Finding the pressure that gives MgCl2 (R-3m) the wanted volume per atom

Question: which pressure brings the volume per atom of MgCl2 (R-3m) to 21.2 Å³, within 0.1 Å³? We use MACE-MPA-0+D3(BJ) calculations in MACE to find out. You can run the calculation at 0, 1, 2 and 4 GPa, but at no other setting.

At 0 GPa, the first run gives 21.9 Å³.

The current value is too high. Because pressure lowers the volume per atom, the next setting is 1 GPa. This run gives 21.2 Å³.

That meets the target of 21.2 Å³. No more runs are needed.